# Which of the crystals that contain carbon has the wanted Young's modulus?

The task is to find which of 12 crystals that contain carbon has a Young's modulus of 113.01 GPa, within 10.00 GPa. For this, the Young's modulus of one candidate after another is calculated with PET-OMat-S, using UPET. Earlier calculations have provided the formation energy of all candidates. They are collected in the following table.

<table>
<tr><th>candidate</th><th>structure</th><th>formation energy (eV/atom)</th></tr>
<tr><td>ZrAlC2</td><td>R-3m</td><td>−0.07</td></tr>
<tr><td>Si3Ge2PbC2</td><td>Pm</td><td>0.27</td></tr>
<tr><td>NbV4C5</td><td>I4/mmm</td><td>−0.43</td></tr>
<tr><td>TaNbVC3</td><td>C2/m</td><td>−0.52</td></tr>
<tr><td>Fe8CN</td><td>Fm-3m</td><td>0.01</td></tr>
<tr><td>Cd2Fe3Co3C2</td><td>P4mm</td><td>0.11</td></tr>
<tr><td>ZrTaNbVC4</td><td>R3m</td><td>−0.61</td></tr>
<tr><td>Si7Ge3SnC</td><td>Cm</td><td>0.22</td></tr>
<tr><td>WMo6C7</td><td>Cm</td><td>−0.21</td></tr>
<tr><td>Y2Re4SiGeC2</td><td>Amm2</td><td>−0.39</td></tr>
<tr><td>TiNbC2</td><td>P4/mmm</td><td>−0.73</td></tr>
<tr><td>HfTaWC3</td><td>I4mm</td><td>−0.47</td></tr>
</table>

The choice of candidates can be guided by earlier results for crystals that contain carbon. In those, the Young's modulus was mostly lower when the formation energy was higher. First, Cd2Fe3Co3C2 is calculated, and a value of 208.04 GPa is found. A higher formation energy should bring the value down, so Si3Ge2PbC2 is chosen, with 0.27 eV/atom. Its result is 91.87 GPa. A straight line through the last two results puts the target at a formation energy of about 0.24 eV/atom. Of the remaining candidates, Si7Ge3SnC comes nearest, with 0.22 eV/atom, and gives 114.25 GPa. This crystal is therefore the one that was looked for, and the search is complete.